Finding the strain along [0001] under uniaxial stress that gives Be (hcp) a chosen density

For Be (hcp), a density of 1.912 g/cm³ is targeted, with a tolerance of 0.004 g/cm³. The strain along [0001] under uniaxial stress is varied, and each setting is calculated with PBEsol in the unnamed code. Only the settings -2.4, -1.2, 0, +1.2 and +2.4 % are accessible in the calculations.

Starting at -1.2 %, the calculation returns 1.933 g/cm³. The last result was too high. The correction follows from the fact that stretching a crystal usually lowers its density. The next run was made at 0 %. This gave 1.911 g/cm³.

The target was 1.912 g/cm³, and this result lies within the tolerance. The search therefore ends. Between the runs, the value 1.912 g/cm³ is crossed at about -0.05 %, according to interpolation.